## Screening point defects in crystals that contain antimony for a target defect formation energy

This search covers 14 point defects in crystals that contain antimony and targets a defect formation energy of 0.377 eV within 0.080 eV. The defect formation energy is calculated for each candidate in turn, with PET-OMAD-S+D3(BJ) in UPET. We start from the outward shift of the neighbours of the candidates, as found in earlier calculations.

```
candidate	crystal structure	defect	mean outward shift of neighbours (Å)
GaB3SbAs3	Pmm2	B vacancy (site 2 of 3), cell of 31 atoms	-0.1
InSbTe2Se	–	Te-on-Se antisite, sheet, cell of 35 atoms	0.1
In3SbP2	I-4m2	P vacancy, cell of 29 atoms	-0.4
BiSb3Te4S2	R3m	Te vacancy (site 3 of 4), cell of 29 atoms	-0.2
Ga2SbAs	P-4m2	As vacancy, cell of 31 atoms	-0.5
Sb4Te3S3	R3m	S-on-Te antisite (site 2 of 3), cell of 30 atoms	-0.1
BiSb3Te6	R3m	Te vacancy (site 2 of 6), cell of 29 atoms	-0.2
PtSbAs	P2_13	As-on-Pt antisite, cell of 48 atoms	0.1
Sb4Te5Se	P1	Sb vacancy (site 3 of 4), cell of 29 atoms	-0.1
Sb2Se3	R-3m	Sb-on-Se antisite (6-fold site), cell of 35 atoms	0.0
Sb2Te2Se	R-3m	Sb vacancy, +2% biaxial strain in the (0001) plane, cell of 34 atoms	0.0
GaIn3Sb4	Amm2	Ga vacancy, cell of 31 atoms	-0.4
InAlSb2	I-42d	In vacancy, cell of 31 atoms	-0.5
Sb4Te3Se3	Cm	Te-on-Sb antisite (site 2 of 4), cell of 30 atoms	0.0
```

For point defects in crystals that contain antimony, earlier results suggest that the defect formation energy is mostly lower where the outward shift of the neighbours is larger, and the search follows this trend.

Starting with the Sb-on-Se antisite in Sb2Se3, we obtain a defect formation energy of 0.649 eV. To bring the value down, the search moves to a larger outward shift of the neighbours and takes the Te-on-Se antisite in InSbTe2Se (0.1 Å), which gives 0.420 eV. The Te-on-Se antisite in InSbTe2Se meets the target with 0.420 eV, after two runs.